## Search of crystals of space group P-4m2 for a given minimum direct gap

Search across 9 crystals of space group P-4m2. Target minimum direct gap: 1.3 eV ± 0.1 eV. Each candidate is run with PBEsol in Quantum ESPRESSO.

Available beforehand: mean atomic mass for every candidate.

| candidate | mean atomic mass (u) |
|---|---|
| CsMgAgSe2 | 84.61 |
| ScZnInC2 | 49.84 |
| Cd4Te3Se | 113.93 |
| AlGaIn2As4 | 78.25 |
| ZnBeS2 | 34.63 |
| Al3GaAs2N2 | 41.07 |
| Zr3HfSe8 | 90.33 |
| AlB3N4 | 14.43 |
| Al3InSb4 | 85.35 |

Among crystals of space group P-4m2, earlier results link a higher mean atomic mass to a smaller minimum direct gap in most cases. The search uses this to pick the next candidate. The first crystal calculated is ScZnInC2, with a minimum direct gap of 0.4 eV. This lies below the target. A crystal with a lower mean atomic mass is tried next: ZnBeS2, at 34.63 u. The result is 3.1 eV. The last two points, joined by a straight line, reach the target at mean atomic mass ≈ 44.77 u. Next Al3GaAs2N2 (41.07 u): 0.6 eV. Search closed without a match. From the results so far and the selection rule, the wanted crystal should have a mean atomic mass between 34.63 u and 41.07 u, but none of the untried candidates falls in that range. Closest result: 0.6 eV for Al3GaAs2N2.